At which pressure does the density of Ta2Co3Mo3 (Amm2) reach 11.888 g/cm³ within 0.020 g/cm³? Determined by calculations with PBE in SIESTA. Of all settings, only 0, 2.5, 5, 7.5 and 10 GPa can be used for runs.

At 0 GPa the value is 11.757 g/cm³. 5 GPa comes next, because the value is too low and pressure raises the density. It yields 12.009 g/cm³. By a straight line through the last two runs, the target lies at about 2.6 GPa. Run at 2.5 GPa, the nearest available: 11.884 g/cm³. The search is complete after three runs, as this result lies within tolerance.